The task was to set the share of Ru replaced by Ir so that Ru (hcp) had a lattice parameter a of 2.6948 Å, within 0.0010 Å. Calculations with PBEsol in the unnamed plane-wave code answered it. We could run the calculations at 0, 25, 50, 75 and 100 % and at no other settings.

A first run at 75 % came out at 2.7151 Å. This was too high. With one run only, the direction was unknown. A run at 50 % gave 2.7069 Å.

We had moved the right way, though not enough. A run at 25 % gave 2.6982 Å. The result improved but did not reach the target. At 0 %, further along, we got 2.6915 Å. No setting met the tolerance. The target of 2.6948 Å lay between the results of two neighbouring settings, 0 % and 25 %. Of the two, 0 % came closer, with 2.6915 Å. Joining the two results by a straight line gave about 12 % for the target.